### Searching crystals of space group P-3m1 for a target bulk modulus

The target is a bulk modulus of 263.28 GPa, within 9.00 GPa. There are 15 crystals of space group P-3m1 to choose from. Candidates are calculated one by one, using PET-OMat-S in UPET 0.3.1. For each candidate, the volume per atom has already been calculated. The values are collected below.

| candidate | volume per atom (Å³) |
|---|---|
| Ti2TaC2N | 10.385 |
| Mn9Cu3C2N | 11.313 |
| Fe2Ni9Pt | 11.414 |
| NbAlWC | 14.176 |
| Nb2InAsS4 | 20.461 |
| Cs3As2I9 | 46.132 |
| BaPb2S3 | 29.226 |
| Mn3Zn2Co6Sb | 12.075 |
| Mg2CdBi2 | 29.669 |
| Ni2RuGe6 | 16.230 |
| CoRu2Si6 | 14.458 |
| CrWMo2N4 | 9.746 |
| Ba3CaMn4O12 | 12.988 |
| AlCo2Ge2 | 13.688 |
| MnMoP2 | 13.559 |

Among crystals of space group P-3m1, a larger volume per atom mostly goes with a lower bulk modulus. Earlier results show this. We use it to pick the next candidate.

The first calculation is for Ni2RuGe6. It gives a bulk modulus of 112.37 GPa. That is too low. So the next crystal should have a smaller volume per atom. The choice is CrWMo2N4, with a volume per atom of 9.746 Å³. It gives 324.78 GPa. A linear estimate from the last two results gives a volume per atom of about 11.623 Å³. Fe2Ni9Pt is nearest among those left. Its volume per atom is 11.414 Å³, and it gives 184.29 GPa. The value falls short. So the search moves to a smaller volume per atom. Next is Ti2TaC2N, with 10.385 Å³. It yields 264.75 GPa. That is close enough to 263.28 GPa. So this crystal is the answer. It took four runs.